# Searching among crystals of space group P-43m for a chosen band gap

Here the search runs over 10 crystals of space group P-43m: the aim is a band gap of 1.71 eV, within 0.07 eV, and each candidate is calculated on its own with revTPSS in VASP 6.6.1.

The mean nearest-neighbour distance of every candidate is known from earlier calculations and is listed here.

| candidate | mean nearest-neighbour distance (Å) |
|---|---|
| GaAl3N4 | 1.905 |
| GaIn3Sb4 | 2.740 |
| In4As3P | 2.608 |
| Cd4Te3Se | 2.750 |
| Zn4Te3Se | 2.545 |
| MgHg3Te4 | 2.825 |
| Nb4Co4SiGe3 | 2.424 |
| NbCu3S4 | 2.340 |
| Hg4Te3Se | 2.771 |
| In4Sb3P | 2.700 |

Previous results for crystals of space group P-43m suggest a useful rule: where the mean nearest-neighbour distance is larger, the band gap is mostly smaller. The search makes use of this.

1. Beginning with Zn4Te3Se, we obtain a band gap of 1.28 eV.
2. To bring the value up, the next choice has a smaller mean nearest-neighbour distance: Nb4Co4SiGe3, at 2.424 Å, giving 1.09 eV.
3. Here the rule of thumb fails: the value for Nb4Co4SiGe3 moves away from the target, so the mean nearest-neighbour distance cannot be all that matters. The search carries on. To bring the value up, the next choice has a smaller mean nearest-neighbour distance: NbCu3S4, at 2.340 Å, giving 1.69 eV.

That settles it: this is the crystal that meets the target of 1.71 eV.